I have 11 crystals of the CsCl type to choose from, and I want one with a Young's modulus of 112 GPa within 9 GPa. I compute the Young's modulus for one candidate at a time, with PBEsol in SIESTA.

Before choosing, I collected the formation energy of each candidate from earlier calculations, as shown in the following table.

```
candidate  formation energy (eV/atom)
SrCa                           0.0014
NbMo                          −0.1304
TiCu                          −0.0375
ZnAu                          −0.2662
VMo                           −0.1300
AlRh                          −1.0858
LiMg                          −0.0688
AlPd                          −0.8818
AuPt                           0.1298
RuSi                          −0.7016
TiFe                          −0.4392
```

Among crystals of the CsCl type, earlier results show that a higher formation energy mostly goes with a lower Young's modulus. I let this guide which candidate to try.

First I calculated AlRh, and the Young's modulus is 265 GPa. The value is above the target. I therefore chose TiFe, with its higher formation energy of −0.4392 eV/atom, and got 259 GPa. Since the result is too high, I moved to AuPt, whose formation energy is higher at 0.1298 eV/atom. The result is 119 GPa. With this result, I have found the crystal I was looking for, after three runs.